A target volume per atom of 13.570 Å³, with a tolerance of 0.009 Å³, is set for Ta2N (CdI2 type). The required strain along [0001] under uniaxial stress is located by calculations with SevenNet-l3i5 in SevenNet 0.13.0. The available settings are limited to -3.6, -2.4, -1.2 and 0 %.

A first run is made at 0 % and gives 13.592 Å³. The value obtained so far is too high. Since stretching a crystal usually gives it more volume, -2.4 % was run next, and 13.494 Å³ was obtained.

Since the target falls between the values at -2.4 % and 0 %, the next run is made at -1.2 %, between them. It gives 13.546 Å³. No setting gives a result within the tolerance. The target of 13.570 Å³ lies between the results for the neighbouring settings -1.2 % and 0 %, but neither is close enough. The closest is 0 %, with 13.592 Å³. A straight line between the two results reaches 13.570 Å³ at about -0.6 %.